Target: a density of 15.750 g/cm³ for W6C5 (C2/m), with a tolerance of 0.005 g/cm³. We vary the strain along [100] under uniaxial stress and calculate each case with PBE in SIESTA. The available runs are at 0, +0.5, +1 and +1.5 % only.

Run one, at 0 %: 15.783 g/cm³. The current value is too high, and stretching a crystal usually lowers its density. So the next run uses +0.5 %. The result is 15.749 g/cm³. The result matches 15.750 g/cm³ within the tolerance, which ends the search after two runs. An interpolation between the runs puts the exact target, 15.750 g/cm³, near +0.485 %.